This entry documents a search for the biaxial strain in the (010) plane at which Zn2SiGeN4 (Pc) attains a mean nearest-neighbour distance of 1.8095 Å (tolerance 0.0020 Å), using PET-MAD-S 1.6 in UPET 0.3.1. The search is restricted to the computed settings, namely -3, -1.5, 0, +1.5 and +3 %.

Starting at 0 %, the value obtained is 1.8296 Å. As stretching a crystal usually moves its atoms apart, and the value obtained so far was too high, the search continued with −3 %. The result was 1.8054 Å. Since the target falls between the values at −3 % and 0 %, −1.5 % is chosen next, yielding 1.8170 Å. The closest result, 1.8054 Å, was obtained with −3 %, but it is not within the tolerance. Neither is the result of the neighbouring setting. The two settings, −3 % and −1.5 %, give values on either side of 1.8095 Å, and a linear estimate places the target at approximately −2.5 %.